Finding the pressure that gives GeSnTeS (P4/mmm) a chosen mean nearest-neighbour distance

Which pressure gives GeSnTeS (P4/mmm) a mean nearest-neighbour distance of 2.883 Å? A deviation of up to 0.002 Å is accepted. The mean nearest-neighbour distance is calculated with rev-vdW-DF2 in Quantum ESPRESSO 7.5. Calculations can be done for 0, 1, 2 and 3 GPa and for no other setting.

Start at 0 GPa. This gives 2.933 Å. Current value: too high. Because pressure usually brings the atoms closer together, we move to 2 GPa. Result: 2.899 Å. A straight line through the last two results points to 2.9 GPa. The nearest setting we can use is 3 GPa. It gives 2.884 Å. This is within the tolerance. The search ends.